Among 10 crystals of space group Pm, we seek one whose band gap is 1.661 eV, to within 0.070 eV. Runs in GPAW with LDA give the band gap candidate by candidate. All structures were relaxed with PBE before these calculations. For every candidate, the mean atomic mass is known in advance:

<table>
<tr><th>candidate</th><th>mean atomic mass (u)</th></tr>
<tr><td>NiPd3Si2Ge2</td><td>72</td></tr>
<tr><td>In10SbAsP8</td><td>80</td></tr>
<tr><td>Ga2B2Sb2AsP</td><td>64</td></tr>
<tr><td>GaInSbP</td><td>84</td></tr>
<tr><td>Al2In2CdHgO8</td><td>52</td></tr>
<tr><td>Sn2Pb2Te2SeS</td><td>127</td></tr>
<tr><td>Hf2Ni2Si3Ge</td><td>79</td></tr>
<tr><td>Sc3Al3In2N8</td><td>35</td></tr>
<tr><td>AlGa2TlP4</td><td>62</td></tr>
<tr><td>Si2Ge3SnN8</td><td>36</td></tr>
</table>

Earlier results on crystals of space group Pm guide the selection. Where the mean atomic mass is higher, the band gap is mostly smaller.

The candidate Hf2Ni2Si3Ge goes first and gives 0.000 eV. The value is too low. Next comes Sc3Al3In2N8, with a lower mean atomic mass of 35 u, and it gives 1.695 eV. This crystal is the one the search looks for, and the search ends after two runs.